### Which of the crystals that contain potassium has the wanted lattice thermal conductivity at 300 K

Among 12 crystals that contain potassium, which one has a lattice thermal conductivity at 300 K of 3.63 W/(m K), within 0.10 W/(m K)? To answer this, we calculate the lattice thermal conductivity at 300 K with PBEsol in VASP, one candidate after another. The transverse speed of sound of each candidate is known from earlier calculations. The values are listed below.

| candidate | structure | transverse speed of sound (km/s) |
|---|---|---|
| K2O | antifluorite | 2.41 |
| KNa2As | Heusler | 2.32 |
| KLaS2 | R-3m | 2.59 |
| K4HgP2 | R-3m | 1.78 |
| KZnAs | P6_3/mmc | 2.55 |
| K2PtCl4 | P4/mmm | 1.55 |
| K4ZnAs2 | R-3m | 1.79 |
| K2Pt | antifluorite | 1.35 |
| KSnSb | P6_3mc | 1.76 |
| KSnAs | P6_3mc | 2.02 |
| KAlC2O6 | R-3 | 3.74 |
| K6SeS2 | I4/mmm | 2.17 |

Among crystals that contain potassium, a higher transverse speed of sound mostly goes with a higher lattice thermal conductivity at 300 K. We use this to guide the search. The first candidate is KZnAs. Its lattice thermal conductivity at 300 K comes out as 3.20 W/(m K). The result lies below the target. We therefore turn to a crystal with a higher transverse speed of sound: KLaS2, at 2.59 km/s. Its value is 3.62 W/(m K). With this result the target is met. The search ends here.